We now seek, among 14 crystals of space group P3m1, a crystal with a longitudinal speed of sound of 4.053 km/s, allowing 0.100 km/s. The longitudinal speed of sound is obtained with PET-OMat-S in UPET 0.3.1 for one candidate after another.

The table below gives the mean atomic mass of each candidate, which is known beforehand.

| candidate | mean atomic mass (u) |
|---|---|
| NbVN | 53 |
| Cd2TeS | 96 |
| Mg3Zn2CdTe6 | 90 |
| NiAuSnSb | 124 |
| NbVC | 52 |
| Ta2Mo3CN4 | 72 |
| TiMoC | 52 |
| Cd3HgSeS3 | 89 |
| Zn8Te3Se4S | 78 |
| AlCoIr2 | 118 |
| Hf4TiNbN6 | 78 |
| NiAuPd2 | 117 |
| Ni7Si2Ge2 | 56 |
| CoCuAg | 77 |

Within crystals of space group P3m1, earlier results show a higher mean atomic mass mostly paired with a lower longitudinal speed of sound, and this is what guides the choice here. For NbVC, the first candidate, the calculation gives a longitudinal speed of sound of 6.711 km/s. The result lies above the target. We therefore turn to a crystal with a higher mean atomic mass, namely Cd2TeS (96 u), and obtain 3.408 km/s. The two latest results, taken on a straight line, point to a mean atomic mass of roughly 87 u. We choose Cd3HgSeS3, whose mean atomic mass of 89 u is the nearest remaining, and obtain 3.651 km/s. Joining the last two results by a straight line, we expect the target at a mean atomic mass of about 77 u. Among those left, CoCuAg (77 u) is nearest and gives 4.490 km/s. This is too high, so the next candidate should have a higher mean atomic mass: Zn8Te3Se4S, with a mean atomic mass of 78 u. It gives 3.989 km/s. With this, the crystal that matches the target of 4.053 km/s has been found.